Using r2SCAN in GPAW 26.7.0, I searched for the biaxial strain in the (001) plane that brings the mean nearest-neighbour distance of K3AuO (Pm-3m) to 2.8154 Å, within 0.0020 Å. The available settings are -1.5, -1, -0.5 and 0 %. No runs are possible between or beyond these values.

At 0 %, the first run gave 2.8252 Å.

The value so far is too high. Since stretching a crystal usually moves its atoms apart, I moved to −1 %, which gave 2.8041 Å.

A linear estimate from the last two runs points to about −0.46 %. I used −0.5 %, the closest available setting, and it gave 2.8146 Å.

Since this lies within the tolerance, no further runs were needed. The search took three runs in total.